# Target density among crystals that contain phosphorus

Task: find which of 13 crystals that contain phosphorus has a density of 5.6 g/cm³ within 0.1 g/cm³, calculating the density with PBEsol in VASP 6.6.1 for one candidate at a time. Known mean atomic mass of each candidate:

\begin{tabular}{lr}
\hline
candidate & mean atomic mass (u) \\
\hline
Al5Sb2P3 (R3m) & 47 \\
Ta2AsP (Imm2) & 117 \\
Y3Sc2InP6 (P3m1) & 55 \\
Ga4InSb4P (Cm) & 91 \\
Ga2InAs2P (I-4m2) & 73 \\
Sr3PCl3 (Pm-3m) & 57 \\
ZnCd5Bi2P2 (Cmmm) & 111 \\
Al5GaP2N4 (P3m1) & 27 \\
Al4SbP3 (Amm2) & 40 \\
Sc2AlGa3P3N3 (Cm) & 38 \\
Ga2In4As5P (P3m1) & 84 \\
Ga6AsP3N2 (P1) & 51 \\
Al3Ga3Sb2P4 (Cm) & 55 \\
\hline
\end{tabular}

Guide: for crystals that contain phosphorus, earlier results show a higher density mostly where the mean atomic mass is higher. Start with Sr3PCl3: 3.1 g/cm³. Too low, hence Ga4InSb4P, with mean atomic mass 91 u, which is higher. It gives 5.4 g/cm³. Below the target, so a higher mean atomic mass is needed: ZnCd5Bi2P2, at 111 u, gives 6.8 g/cm³. Result: none found. The results so far and the search rule place the wanted mean atomic mass between 91 u and 111 u, but no untried candidate lies in that range. Closest: Ga4InSb4P, with 5.4 g/cm³.